Which thickness of a film with (11-20) faces gives MgSiN2 (R3m) an ionisation energy of 5.03 eV, within 0.01 eV? To find out, we calculate the ionisation energy with PBE in GPAW 26.7.0 at several settings. The choice is restricted to 4.6, 6.2, 7.7 and 9.3 Å, since these are the only settings at which a run can be made.

We begin at 6.2 Å and obtain 4.95 eV. The value is too low, but from one run we cannot tell the direction. So we try 4.6 Å, which gives 5.03 eV. This is within the tolerance, and the search ends here after two runs.